Finding the biaxial strain in the (0001) plane that gives In2Se3 (P-3m1) the wanted density

To find the biaxial strain in the (0001) plane that gives In2Se3 (P-3m1) a density of 6.111 g/cm³ (within 0.009 g/cm³), I ran VASP with r2SCAN+D3(BJ) at several settings. We can only run it at -2.4, -1.6, -0.8 and 0 %.

At -2.4 %, the result was 6.173 g/cm³. The value so far is too high. We know that stretching a crystal usually lowers its density. So I tried -0.8 % next. It gives 6.046 g/cm³. Drawing a straight line through the last two points gives about -1.62 %. The closest I could run was -1.6 %, which gave 6.108 g/cm³. This lies within the tolerance of the target. The search took three runs.